Problem: find the biaxial strain in the (001) plane at which the volume per atom of YSc2InN4 (P4/mmm) reaches 12.721 Å³ within 0.030 Å³. The volume per atom is calculated with MACE-MPA-0 in MACE 0.3.16. Calculations are available only at the following settings: -1, 0, +1 and +2 %.

Starting at -1 %, the result is 12.543 Å³. It is known that stretching a crystal usually gives it more volume. With the present value too low, the next run uses +1 % and gives 12.912 Å³. The linear estimate based on the last two runs is 0.0 %. At 0 %, the nearest setting available, the result is 12.726 Å³. With this result the target of 12.721 Å³ is reached within the tolerance, and the search stops.